Finding the strain along [0001] under uniaxial stress at which Cu5AuSn6 (P-3m1) reaches a target volume per atom

Calculations with PBEsol in GPAW are used to determine the strain along [0001] under uniaxial stress at which the volume per atom of Cu5AuSn6 (P-3m1) equals 19.044 Å³, within a tolerance of 0.010 Å³. Calculations can be carried out only at the following settings: -1.5, -0.75, 0, +0.75 and +1.5 %.

A first calculation is made at 0 %. The result is 18.977 Å³.
The value obtained so far is too low. Since stretching a crystal usually gives it more volume, the next run uses +1.5 %, which gives 19.118 Å³.
According to a straight line through the last two points, the target lies at roughly +0.71 %. At +0.75 %, the nearest available setting, the value is 19.047 Å³.
This result lies within the tolerance of the target, and the search ends here.